## On the biaxial strain in the (001) plane required for a prescribed in-plane stress of TaNb4N5 (Cm)

For TaNb4N5 (Cm), the biaxial strain in the (001) plane is sought at which the in-plane stress comes to 8.87 GPa, with a tolerance of 2.00 GPa. The runs are r2SCAN calculations performed in VASP 6.6.1. Runs can be performed at -3, -1.5, +1.5 and +3 % and at no other settings.

At +3 %, the first calculation yields 19.16 GPa. The current value is too high. It is known that more stretching needs more tensile stress. The search therefore moves to -1.5 %, which yields -11.43 GPa. A linear estimate from the last two runs gives about +1.5 %. Since +1.5 % is the nearest available setting, it is used next, yielding 10.26 GPa. The result is within the tolerance, so the search is complete after three runs.